Calculations with PET-OMAD-S, run in UPET, were set up to find the pressure at which the volume per atom of LiInCl4 (R-3m) reached 21.9 Å³, give or take 0.2 Å³. Only a fixed set of settings was available for the simulations: 0, 2, 4 and 6 GPa.

At 2 GPa, the starting point, the result was 21.2 Å³. With the current value too low, the search drew on a basic fact: pressure lowers the volume per atom. Following it, the next run was made at 0 GPa and gave 22.3 Å³. In the end the target of 21.9 Å³ was bracketed but not met. The results for the neighbouring settings 0 GPa and 2 GPa both fell outside the tolerance, with 0 GPa nearer at 22.3 Å³. Joining them with a straight line gave an estimate of about 0.7 GPa for the point where the target would be reached.